Search over strain along [010] under uniaxial stress for a target transverse strain in Ga (Cmce)

We looked for the strain along [010] under uniaxial stress at which Ga (Cmce) has a transverse strain of 0.67 %, to within 0.05 %, using LDA in SIESTA. Calculations could be set up at -2, -1, +1 and +2 % and at no other settings.

At +1 %, the first calculation gave −0.23 %.

Because a crystal that is stretched in one direction usually shrinks across it and the last result was too low, the next setting followed directly: −2 %. Its run gave 0.65 %. With that, the target was met and the search was closed.